At which pressure does the lattice parameter b of TaSO (Pmn2_1) come to 5.620 Å, within 0.003 Å? We answer this with PBE calculations in CP2K. Only the settings 0, 1.5, 3 and 6 GPa are available for runs.

Run 1 at 0 GPa gives 5.637 Å. The value so far is too high. Since pressure usually shortens the lattice parameters, the next run used 3 GPa, which gave 5.611 Å. A straight line through the last two results meets the target at about 2.0 GPa, so we run at the nearest available setting, 1.5 GPa, and get 5.621 Å. The result meets the target of 5.620 Å within tolerance, and the search is complete.